Effect of biaxial strain in the (0001) plane on the density of NiPtTe2 (R3m)

At what biaxial strain in the (0001) plane does the density of NiPtTe2 (R3m) come to 10.20 g/cm³, within 0.01 g/cm³? Calculations with PBEsol in GPAW answer this. The computed data cover only the settings -1.6, -0.8, 0, +0.8 and +1.6 %.

Initially, at +0.8 %, the value is 10.14 g/cm³. The result is too low, and because stretching a crystal usually lowers its density, the correction points toward -0.8 %. The run there gives 10.26 g/cm³.

A straight line through the last two runs reaches the target at about 0.00 %, and the nearest available setting, 0 %, gives 10.20 g/cm³. The result matches the target of 10.20 g/cm³ within the tolerance, so the search ends after three runs.